The question here is at which share of Mo replaced by Ru the volume per atom of Mo (bcc) reaches 14.866 Å³, within 0.080 Å³. We answer it with RPBE calculations in GPAW 26.7.0. Only a fixed set of settings is available for runs, namely 0, 25, 50, 75 and 100 %.

At 100 %, the first calculation gives 14.413 Å³. The first run already used the setting at one end of the range, and the result came out too low. That leaves only the settings on one side, so the next run uses 50 %, which gives 15.249 Å³. A linear estimate from the last two runs gives about 73 %. The nearest setting we can use is 75 %, and it gives 14.922 Å³. This is close enough to the target of 14.866 Å³, which ends the search after three runs.